**The lattice parameter b of CdSe (wurtzite) as a function of share of Cd replaced by Zn: locating the target**

For CdSe (wurtzite), we are looking for the share of Cd replaced by Zn that gives a lattice parameter b of 7.4412 Å within 0.0300 Å. Each run is a PBEsol calculation in Quantum ESPRESSO. Runs are only possible at 0, 25, 50, 75 and 100 %.

At 25 %, the starting point, the result is 7.3187 Å. Since the value is too low and one run can't show the direction, we checked 0 % as well, which gives 7.4576 Å. That result falls inside the tolerance, which completes the search.